Finding the share of Re replaced by Fe at which TiRe (CsCl type) reaches a given lattice parameter a

Using PET-OMAD-S in UPET, we search for the share of Re replaced by Fe at which the lattice parameter a of TiRe (CsCl type) lies within 0.01 Å of 3.08 Å. We are restricted to the settings 0, 25, 50, 75 and 100 %, and no other runs can be performed.

We begin at 25 % and obtain 3.05 Å. We are below the target and do not yet know the direction to move in, so we calculate at 75 % as well and get 2.97 Å.

A linear estimate from the last two points puts the target at roughly 6 %, so the next run is at 0 %, the nearest setting we can use. It yields 3.08 Å. The result is within the tolerance of the target, so we stop here, having made three runs.